### Setting the pressure to reach a target lattice parameter c in MgGe2SnO4 (I4mm)

We sought the pressure at which the lattice parameter c of MgGe2SnO4 (I4mm) reaches 17.6928 Å, within 0.0200 Å. The lattice parameter c was calculated with rev-vdW-DF2 in VASP. Only 0, 0.5, 1, 1.5 and 2 GPa are available as settings for the runs.

We started at 1 GPa. This gives 17.5887 Å.

It is known that pressure usually shortens the lattice parameters. The result so far was too low, so the next setting was 0 GPa. This gave 17.8096 Å.

From a straight line through the last two results, the target lies at about 0.53 GPa. At 0.5 GPa, the closest setting, the value is 17.6946 Å.

This lies within the tolerance, which ends the search after three runs.